### A search over the share of Bi replaced by Sb for a chosen volume per atom of BaSrBi6 (P4/mmm)

Using PBEsol in VASP 6.6.1, we seek the share of Bi replaced by Sb for which the volume per atom of BaSrBi6 (P4/mmm) comes to 29.988 Å³, allowing a tolerance of 0.200 Å³. Because the runs could be performed only at 0, 16.7, 50, 83.3 and 100 %, the search for the wanted value is restricted to these settings.

The search opens with a run at 16.7 %, which gives 31.409 Å³. The result lies above the target, and with only one run the direction is unknown, so a second run follows at 83.3 %, giving 29.392 Å³.

Drawing a straight line through the last two results places the target near 64 %. The run at 50 %, the nearest possible setting, gives 30.386 Å³. No setting reached the target. The neighbouring settings 50 % and 83.3 % bracket 29.988 Å³, but neither result falls within the tolerance. The closer of the two is 50 %, at 30.386 Å³, and a straight line between the two results reaches the target at about 63 %.